The task is to find which of 16 crystals that contain aluminium has a band gap of 1.32 eV, within 0.10 eV. The band gap is calculated for one candidate at a time with PBE in CP2K 2026.2.

Values of formation energy for each candidate, from earlier calculations, are listed below.

| candidate | structure | formation energy (eV/atom) |
|---|---|---|
| Y2Zr3Al3 | Amm2 | -0.1231 |
| Ti2Al5Pt | P2 | -0.3967 |
| Al2GaAsP2 | I-4m2 | -0.5268 |
| LaScAl2O6 | P-3m1 | -3.0471 |
| Zr2TiAl | R-3m | -0.1844 |
| LaAlO3 | Imma | -3.2437 |
| Al7GaAs4P4 | Pmm2 | -0.5602 |
| AlGa2P2N | Cm | -0.4701 |
| CaMgAl8Co2 | Cmmm | -0.2819 |
| Al4GaInN6 | Pm | -0.9654 |
| TaAl12 | Im-3 | -0.0682 |
| AlSb2P3 | P-6m2 | 0.1509 |
| Al2In5As3P4 | R3m | -0.3036 |
| YScAlN3 | Cc | -1.5366 |
| YScAlInO6 | R3 | -2.8172 |
| AlWAsC | P3m1 | 0.3149 |

Earlier results show that band gaps of crystals that contain aluminium mostly fall as their formation energies rise. The choice of candidates follows this.

First run: YScAlInO6, with a band gap of 3.58 eV. Above target. Next is Al4GaInN6, with a higher formation energy (-0.9654 eV/atom). Result: 2.08 eV. Fitting a straight line to the last two points, the target corresponds to a formation energy near -0.0272 eV/atom. TaAl12, at -0.0682 eV/atom, is the nearest candidate left and yields 0.00 eV. From a straight line through the two most recent results, the target lies at a formation energy of about -0.6376 eV/atom. The next run is therefore Al7GaAs4P4 (formation energy -0.5602 eV/atom), giving 1.37 eV. The target is reached with Al7GaAs4P4 (1.37 eV), after four runs.